The aim was to find the strain along [0001] under uniaxial stress at which the uniaxial stress of MnSnSe3 (R3) reached −0.41 GPa, within 0.07 GPa. Calculations with PBE in VASP were used to answer this. Runs were possible only at the following settings: -2, -1, +1 and +2 %.

A first calculation was made at +2 %. The result was 0.76 GPa.
Because more stretching needs more tensile stress, a result that was too high indicated which side to search next. The workflow ran +1 % and obtained 0.38 GPa.
From the last two runs, a linear estimate placed the target near −1.1 %. The nearest available setting, −1 %, gave −0.37 GPa.
This was within the tolerance of the target, and the search ended after three runs.